Determination of the strain along [1-100] under uniaxial stress at which Ti7CN6 (R-3m) reaches a specified mean nearest-neighbour distance

The question addressed here is what strain along [1-100] under uniaxial stress gives Ti7CN6 (R-3m) a mean nearest-neighbour distance of 2.0807 Å, within 0.0020 Å. It is answered by a sequence of r2SCAN calculations in the unnamed code. Calculations are available only at the following settings: -3.6, -2.4, -1.2 and 0 %.

A first calculation at 0 % returns 2.1173 Å.

So far the result is too high. It is known that stretching a crystal usually moves its atoms apart. The search therefore moves to -2.4 %, which yields 2.0930 Å.

A straight line through the last two runs reaches the target at about -3.6 %. The nearest available setting is -3.6 %, which gives 2.0819 Å.

The result is within the tolerance, so no further run is needed. In total, three runs were made.